Identifying a crystal with a prescribed electron affinity among films with (110) faces

We searched among 8 films with (110) faces for one with an electron affinity of 2.102 eV, within 0.200 eV, calculating the electron affinity with LAK in VASP for one candidate at a time. All calculations were performed on structures that had previously been relaxed with LDA.

The candidates and their band gap, taken from earlier calculations, are summarised in the following table.

\begin{tabular}{lrrr}
\hline
candidate & crystal structure & film & band gap (eV) \\
\hline
ZnGeAs2(110) & – & 8 Å, As at the surface & 0.625 \\
KNaH2(110) & – & 10 Å, K at the surface & 3.471 \\
RbKNa2H4(110) & – & 10 Å, Rb at the surface & 2.897 \\
Zn2Ge2BiAs3(110) & – & 8 Å, Bi at the surface & 0.295 \\
Cd2Pb5Se7(110) & – & 15 Å, Cd at the surface & 0.413 \\
KNa2TlH4(110) & – & 10 Å, Tl at the surface & 2.045 \\
Sn2Pb5Se7(110) & – & 15 Å, Sn at the surface & 0.481 \\
Ge2Pb5Se7(110) & – & 15 Å, Ge at the surface & 0.165 \\
\hline
\end{tabular}

Earlier results for films with (110) faces show that those with a larger band gap mostly have a smaller electron affinity, and this trend guided the choice among the candidates.

We began with RbKNa2H4(110), for which the calculation yields 0.458 eV.

This is below the target, so we turned to a crystal with a smaller band gap, namely KNa2TlH4(110) (2.045 eV), which gives 1.510 eV.

The value falls short of the target, and we therefore selected ZnGeAs2(110), whose band gap of 0.625 eV is smaller. Its calculation gives 4.521 eV.

Taken together with the rule that guided the search, the results so far place the desired crystal at a band gap between 0.625 eV and 2.045 eV. None of the candidates that remain untried falls within this interval, so the search ends here without a match. The closest value obtained was that of KNa2TlH4(110), at 1.510 eV.